# Which biaxial strain in the (001) plane gives ScCu2 (I4/mmm) the wanted strain normal to the plane

The strain normal to the plane of ScCu2 (I4/mmm) was to be brought to -1.339 %, within 0.100 %, by choosing the biaxial strain in the (001) plane. Each run used PBE in GPAW. Runs were possible only at -1.6, -0.8, +0.8 and +1.6 %.

At +0.8 %, the first run gave -0.712 %. The last value came out too high. As a crystal that is stretched in a plane usually gets thinner across it, the appropriate side was clear, and +1.6 % produced -1.366 %. This was within the tolerance, and the search for -1.339 % ended after two runs.